The task is to find the biaxial strain in the (0001) plane at which TaW2N3 (R32) has a mean nearest-neighbour distance of 2.216 Å, within 0.001 Å, using r2SCAN calculations in VASP 6.6.1. Runs are possible at 0, +1, +2 and +3 %, and at no other settings.

Starting at 0 %, the calculation gives 2.202 Å. It is well established that stretching a crystal usually moves its atoms apart. Given that the current value is too low, +1 % is the natural next choice, and it yields 2.209 Å. Drawing a straight line through the last two results points to roughly +2.0 %. The closest setting on offer, +2 %, yields 2.216 Å. This lands close enough to the target of 2.216 Å, and the search stops there.